Objective: the biaxial strain in the (001) plane at which WMo (CsCl type) has a maximum zone-centre phonon frequency without LO shift of 186.28 cm⁻¹, to within 0.80 cm⁻¹. Method: r2SCAN as implemented in VASP. Calculations are available only at the following settings: -1, 0, +1 and +2 %.

Starting at 0 %, the calculation returns 187.76 cm⁻¹. Too high. To determine the trend, a second run is made at +1 %, yielding 183.66 cm⁻¹. The search ends without a match. Adjacent settings 0 % and +1 % bracket the target of 186.28 cm⁻¹, yet both results fall outside the tolerance. The nearest result is 187.76 cm⁻¹, from 0 %, and a straight line between the two reaches the target near +0.4 %.